Calculations with r2SCAN, run in GPAW 26.7.0, were set up to find the strain along [001] under uniaxial stress at which the density of BaTe (rock salt) reached 4.946 g/cm³, give or take 0.004 g/cm³. Only a fixed set of settings was available for the simulations: -0.75, 0, +0.75 and +1.5 %.

The initial run was made at 0 % and gave 4.975 g/cm³.

With the current value too high, the search drew on a basic fact: stretching a crystal usually lowers its density. Following it, the next run was made at +0.75 % and gave 4.946 g/cm³.

This matched 4.946 g/cm³ closely enough, and the search was complete.